### The volume per atom of VSi5C6 (P-4m2) as a function of strain along [001] under uniaxial stress

Our task is to find the strain along [001] under uniaxial stress that brings the volume per atom of VSi5C6 (P-4m2) to 10.56 Å³, within 0.01 Å³. Each trial is a calculation with PET-OMAD-S, run in UPET 0.3.1. The available settings are limited to 0, +0.75, +1.5 and +2.25 %. Other settings cannot be computed.

The first run, at 0 %, gives 10.53 Å³. Here the result is too low. Since stretching a crystal usually gives it more volume, we can tell where to look rather than guess. The next run uses +1.5 %, and it yields 10.60 Å³.

The last two runs define a straight line. It meets the target at about +0.64 %, so we take the nearest setting, +0.75 %. The result is 10.57 Å³. That is close enough to 10.56 Å³, and we can stop here.